Of 11 crystals that contain copper, the one whose formation energy equals -0.6445 eV/atom to within 0.0600 eV/atom is to be identified. Calculations are done singly, with MACE-MPA-0+D3(BJ) using MACE. Earlier calculations provide the volume per atom for every candidate, as given in the following table.

| candidate | structure | volume per atom (Å³) |
|---|---|---|
| AlCuBr4 | C2/m | 24.65 |
| CuBiAsCl | R3m | 26.77 |
| CaCu2O2 | I4_1/amd | 12.97 |
| ScInCu2O4 | P-31m | 13.46 |
| NbCuO3 | R3c | 11.39 |
| Cu2ZnSnS4 | I-42m | 19.59 |
| NbCuO3 | R-3c | 11.36 |
| AlGaCu2Te2Se2 | C2 | 24.23 |
| LiCu7O4 | P2/m | 12.66 |
| CuBiSeCl2 | Cmcm | 22.76 |
| AlGaCu2O4 | R-3m | 10.59 |

Earlier results for crystals that contain copper show that those with a larger volume per atom mostly have a higher formation energy. This trend guides the choice of candidates here.

First, NbCuO3 (R3c) was calculated, giving -1.9384 eV/atom. Too low. Following the rule of thumb, CuBiSeCl2 was chosen next for its larger volume per atom of 22.76 Å³, and it gave -0.6834 eV/atom. This identifies the crystal in question, and no further candidates were examined.